Problem: at which strain along [100] under uniaxial stress does the transverse strain of Ta8CN7 (Pm) reach -0.524 %, to within 0.100 %? This is answered by calculations with PBEsol in VASP. The available settings are -3, -1.5, +1.5 and +3 %. Runs cannot be performed anywhere else.

The first run, at -1.5 %, gives 0.531 %.

At present the value is too high. It is known that a crystal that is stretched in one direction usually shrinks across it, so the search moves to +3 %. This gives -0.988 %.

A straight line through the last two runs reaches the target at about +1.6 %. The nearest available setting is +1.5 %, which gives -0.499 %.

That lies within the tolerance, and the search is complete after three runs.